This search targets a maximum gap near the Fermi level of 0.6 eV, within 0.1 eV, among 8 tungsten-doped crystals. Each candidate is calculated separately with r2SCAN in the unnamed plane-wave code. Below, each candidate is given with its distance to the site's neighbours from prior calculations.

| candidate | crystal structure | defect | mean distance to neighbours (Å) |
|---|---|---|---|
| Ca2NbBiO6 | Amm2 | W-doped, cell of 40 atoms | 1.83 |
| GaCuSe2 | I-42d | W-doped, cell of 40 atoms | 2.42 |
| PbTe | rock salt | W-doped, cell of 32 atoms | 2.91 |
| YVO4 | I4_1/a | W-doped, cell of 24 atoms | 1.79 |
| CaMoO4 | I4_1/a | W-doped, cell of 48 atoms | 1.79 |
| MoO3 | P2_1/c | W-doped, cell of 32 atoms | 1.94 |
| TiO2 | Pnma | W-doped, cell of 24 atoms | 1.98 |
| GaP | zinc blende | W-doped, cell of 32 atoms | 2.34 |

Earlier results for tungsten-doped crystals show that a larger distance to the site's neighbours mostly goes with a smaller maximum gap near the Fermi level, which guides the choice of candidates. The first candidate is W-doped TiO2, with a maximum gap near the Fermi level of 2.6 eV. This is too high, so a crystal with a larger distance to the site's neighbours follows: W-doped GaCuSe2, with 2.42 Å. It gives 0.3 eV. The last two results, joined by a straight line, point to a distance to the site's neighbours of roughly 2.36 Å. W-doped GaP, with 2.34 Å, is nearest among those left and returns 0.6 eV. This is the crystal sought, and the search ends after three runs.